Which pressure brings the minimum direct gap of Rb2HgF4 (I4/mmm) to 3.734 eV, give or take 0.003 eV? Runs with AM05 in SIESTA settle it. The available runs cover 0, 0.5, 1, 1.5 and 2 GPa and nothing in between.

We start at 0 GPa and obtain 3.645 eV.

With the first run at an extreme setting already falling short, the search can move in one direction only. It continues with 0.5 GPa and obtains 3.674 eV.

A linear estimate from the last two results points to about 1.53 GPa. We run the nearest available setting, 1.5 GPa, and get 3.724 eV.

That step went the right way but not far enough, so the next run goes further, to 2 GPa. It gives 3.740 eV.

No setting reaches the target of 3.734 eV. It lies between the results for the neighbouring settings 1.5 GPa and 2 GPa, but neither is within the tolerance. The closer of the two is 2 GPa, with 3.740 eV, and a straight line between the two results meets the target at about 1.81 GPa.